Which of the crystals that contain silicon has the wanted mean nearest-neighbour distance

This entry looks for a mean nearest-neighbour distance of 2.21 Å, to within 0.02 Å, among 12 crystals that contain silicon, calculating one candidate at a time with optB88-vdW in SIESTA.

Known mean atomic mass for all candidates:

```
candidate	mean atomic mass (u)
Si5C3 (P-43m)	22.06
TiTa2Si4Ge2 (C222)	74.15
HfNbSi2C4 (P3m1)	46.95
SiSn (wurtzite)	73.40
HfTa3Si8 (Amm2)	78.83
MnSi (CsCl type)	41.51
ScSiO (R-3m)	29.68
Ti2WMoSi8 (C222)	50.02
YRh2ReSi2 (Cmmm)	89.52
ZrPtSi (Pnma)	104.80
SiSe2 (Cc)	62.01
IrMoSi (half-Heusler)	105.42
```

Among crystals that contain silicon, a higher mean atomic mass has mostly gone with a larger mean nearest-neighbour distance in earlier results, so the choice is made with that in mind.

The search starts with ZrPtSi, whose mean nearest-neighbour distance comes out at 2.60 Å. With the value too high, Ti2WMoSi8 comes next for its lower mean atomic mass of 50.02 u, and it gives 2.53 Å. The result lies above the target, so the search moves to a lower mean atomic mass. Si5C3, at 22.06 u, gives 2.02 Å. The two most recent results, joined by a straight line, point to a mean atomic mass of roughly 32.48 u. ScSiO, with 29.68 u, is the nearest remaining candidate, and its calculation gave 2.21 Å. That matches the target within tolerance, and the search ends with this crystal.